The task is to find, among 15 crystals that contain strontium, a crystal whose formation energy lies within 0.1000 eV/atom of −2.1371 eV/atom. Candidates are calculated one after the other with LDA in VASP. Earlier calculations give the following mean nearest-neighbour distance for each of the candidates.

```
candidate	mean nearest-neighbour distance (Å)
SrCdO2 (R-3m)	2.403
SrNbO3 (P4/mbm)	2.128
SrFeSO2 (P4/mmm)	2.158
Sr2TiMnO6 (P4/mmm)	2.039
SrHf2PbO6 (Amm2)	2.110
SrTi2SnO6 (Fm-3m)	2.093
BaSrTi2O6 (P4mm)	2.086
SrPtAs (P6_3/mmc)	2.718
Sr2NbGaO6 (P4/mmm)	2.080
SrTiSeO2 (Pmm2)	2.165
Ba2Sr2BiSb (Imm2)	3.430
SrZrAl2O6 (R32)	1.941
SrAu2Se4 (I4_1/a)	2.550
SrTiNbPbO6 (I-4)	2.098
Ba5SrSnPbO2 (P4/mmm)	2.847
```

Earlier results for crystals that contain strontium show that those with a larger mean nearest-neighbour distance mostly have a higher formation energy. This guides the choice of the next candidate.

The first candidate is Sr2NbGaO6, and its formation energy comes out as −3.0993 eV/atom.

The result lies below the target. The next candidate therefore has a larger mean nearest-neighbour distance: SrCdO2, at 2.403 Å, which gives −2.2065 eV/atom.

This is the crystal sought, since its result meets the target of −2.1371 eV/atom.